Target: a density of 8.117 g/cm³ for ScZrTaV (Pmm2), within 0.010 g/cm³. Setting varied: biaxial strain in the (001) plane. Method: PBEsol in VASP. The data set covers 0, +0.75, +1.5 and +2.25 % and no other settings.

The search begins at 0 %, with a result of 8.268 g/cm³.

So far the result is too high. We know that stretching a crystal usually lowers its density. This points to +0.75 %, which gives 8.207 g/cm³.

This is closer, but not close enough. We go further, to +1.5 %. The result is 8.147 g/cm³.

The last step went the right way but not far enough. The next run is at +2.25 %, further on. It gives 8.090 g/cm³.

There is no setting within the tolerance. The target, 8.117 g/cm³, lies between the results for +1.5 % and +2.25 %. No other setting falls between these two. Of the two, +2.25 % is closer, with 8.090 g/cm³. A linear estimate for the target is about +1.89 %.